At which biaxial strain in the (001) plane does the in-plane stress of ZrHfMo2Si2 (Pmc2_1) reach -5.302 GPa, within 0.500 GPa? I answer this with PET-OMat-S calculations in UPET 0.3.1. My calculations cover -1.6, -0.8, +0.8 and +1.6 % and nothing else.

Starting at -0.8 %, I get -2.729 GPa. Because more stretching needs more tensile stress and the current value is too high, the next setting to try is -1.6 %. It gives -5.197 GPa. This is within the tolerance, so I stopped after two runs.